At what biaxial strain in the (0001) plane does PbSb2Te4 (R-3m) reach a minimum direct gap of 0.19 eV, to within 0.01 eV? I run r2SCAN+rVV10 calculations in VASP to answer that. I can run the calculations at 0, +1.5, +3 and +4.5 % and at no other settings.

Starting at +3 %, I get a value of 0.28 eV.

Too high so far, and one point does not show which way to move. A second run at +1.5 % gives 0.38 eV.

Drawing a straight line through the last two results, I expect the target near +4.4 %. I run the nearest available setting, +4.5 %, and get 0.20 eV.

That is within the tolerance, and the search stops here.